This search runs through 9 crystals of four elements to find a band gap of 0.42 eV, allowing 0.08 eV. Calculations with LDA in CP2K 2026.2 are done for one crystal at a time. The structures used here are those obtained by relaxation with PBE. Known values of mean atomic mass for the candidates are listed below.

| candidate | structure | mean atomic mass (u) |
|---|---|---|
| TiMo3CN | Imm2 | 60.3 |
| ZnCdIN | R3m | 79.7 |
| YScSi2O7 | C2 | 27.5 |
| Ga3InB4O12 | R32 | 28.0 |
| YScIn2N4 | C2 | 52.4 |
| Sc3V3Tl2C2 | P-4m2 | 72.0 |
| Sc3AlB2N6 | Cm | 22.3 |
| VCoNiSi6 | I4mm | 37.5 |
| Sc3AlInN5 | Imm2 | 34.7 |

Earlier results for crystals of four elements show that those with a higher mean atomic mass mostly have a smaller band gap. This guides the choice.

The search starts with VCoNiSi6, which gives 0.00 eV. This is too low, so a crystal with a lower mean atomic mass is next: Ga3InB4O12, with 28.0 u. It gives 2.12 eV. A linear estimate places the target at a mean atomic mass of about 35.6 u. Among those not yet calculated, Sc3AlInN5 comes closest with 34.7 u. It yields 0.96 eV. The search yields no result. By the rule of the search and the values obtained so far, the required mean atomic mass is between 34.7 u and 37.5 u. The candidates not yet tried all fall outside this range. The closest value, 0.00 eV, belongs to VCoNiSi6.